## Adjustment of biaxial strain in the (001) plane to obtain a given volume per atom in BaCo2CN (Fmmm)

This section determines the biaxial strain in the (001) plane at which the volume per atom of BaCo2CN (Fmmm) reaches 16.664 Å³, within 0.070 Å³. The question is answered by calculations with PBE in CP2K 2026.2. Results can be obtained at -3, -1.5, 0, +1.5 and +3 %, and at no other settings.

An initial calculation at −1.5 % yields 17.047 Å³. The result so far is too high. The relation that stretching a crystal usually gives it more volume determines the side on which the search continues, and the calculation at −3 % yields 16.692 Å³. The target is thereby reached within the tolerance, and the search closes after two runs.